# Selecting from crystals that contain tin by elastic constant C13

The aim is to find, among 17 crystals that contain tin, a crystal whose elastic constant C13 is 23.45 GPa within 2.00 GPa. Each candidate is calculated in turn with PET-OMat-S+D3(BJ) in UPET 0.3.1. From earlier calculations, the formation energy of every candidate is already known.

| candidate | structure | formation energy (eV/atom) |
|---|---|---|
| SnBi2Sb2Te7 | P-3m1 | -0.202 |
| ZrHfNi2Sn2 | R3m | -0.702 |
| TiSn2Se5S | P3m1 | -0.617 |
| ZnSnS3 | R-3 | -0.578 |
| Pt3SnS8 | P-3m1 | -0.504 |
| MgSn2I3Br3 | P-31m | -1.079 |
| Si7SnC8 | P3m1 | -0.102 |
| GeSnSeS3 | P3m1 | -0.359 |
| MgSnN2 | R-3m | -0.494 |
| Cs2SnPbBr6 | P4/m | -1.530 |
| SnPbCl6 | R3 | -1.325 |
| ZnSnS3 | P3m1 | -0.548 |
| Ga2CdSnAs4 | I-42m | -0.154 |
| SiSnC2 | P3m1 | 0.372 |
| Sn3SeS5 | R3 | -0.516 |
| Sn3N4 | P6_3/m | 0.156 |
| Ge3Sn3N8 | R3 | 0.052 |

The choice rests on earlier results for crystals that contain tin, in which a higher formation energy mostly comes with a higher elastic constant C13.

ZrHfNi2Sn2 comes first. Its elastic constant C13 is 89.19 GPa.

The result is too high. Next is Cs2SnPbBr6, whose formation energy is lower at -1.530 eV/atom, and it gives 12.90 GPa.

A linear estimate puts the target near a formation energy of -1.415 eV/atom, so SnPbCl6, the nearest remaining at -1.325 eV/atom, comes next. The result is 6.10 GPa.

With SnPbCl6, the result moves away from the target despite its formation energy. The rule of thumb is only a guide, and the search continues. Since the value is too low, MgSn2I3Br3 follows, with its higher formation energy of -1.079 eV/atom. The result is 24.79 GPa.

This crystal meets the target within the tolerance, which ends the search.